Calculations with PBE+D3(BJ) in the unnamed code are used to find the biaxial strain in the (0001) plane that brings the volume per atom of SnS2 (P6_3mc) to 23.048 Å³, within 0.040 Å³. Calculations can be done at -1.6, -0.8, 0, +0.8 and +1.6 % and at no other setting.

The search begins at 0 %, with a result of 22.640 Å³.

It is known that stretching a crystal usually gives it more volume. With the current value too low, the search continues at +0.8 %, which yields 22.852 Å³.

The last two runs, joined by a straight line, point to about +1.54 %. At +1.6 %, the nearest setting available, the result is 23.051 Å³.

This agrees with 23.048 Å³ to within the tolerance, and the search is complete.